Searching crystals that contain barium for a chosen effective electron mass

We have 13 crystals that contain barium and want one whose effective electron mass is 0.561 mₑ, plus or minus 0.010 mₑ. One candidate at a time, we calculate it with PBE+D3 in SIESTA. Each candidate's band gap is already known from earlier calculations, and the table shows them.

```
candidate,structure,band gap (eV)
BaS,rock salt,2.33
BaIF,P4/nmm,4.21
BaSnF4,P4/nmm,3.57
BaO2,I4/mmm,2.37
BaClF,P4/nmm,5.87
Ba3Sr2CdO6,Pmmm,0.87
Ba2Sr3CdO6,Pmm2,1.79
Ba5CdO6,Pmmm,1.42
BaSrH3NO6,P-6,2.62
Ba3Se2S,P-6m2,2.33
BaSrO4,P4/mmm,2.66
Ba3In2S3O3,Imm2,0.64
Ba4SrCdO6,Pmmm,1.77
```

The choice is guided by earlier results for crystals that contain barium, in which a larger band gap mostly came with a larger effective electron mass.

1. First we calculate BaS. The result is 0.404 mₑ.
2. Since that's too low, we look for a larger band gap. For BaSrH3NO6 the band gap is 2.62 eV, and the result is 3.112 mₑ.
3. Too high. We go to a smaller band gap and take BaO2, whose band gap is 2.37 eV. That gives 0.563 mₑ.

That meets the target of 0.561 mₑ within the tolerance, so this crystal is the answer. The search took three runs.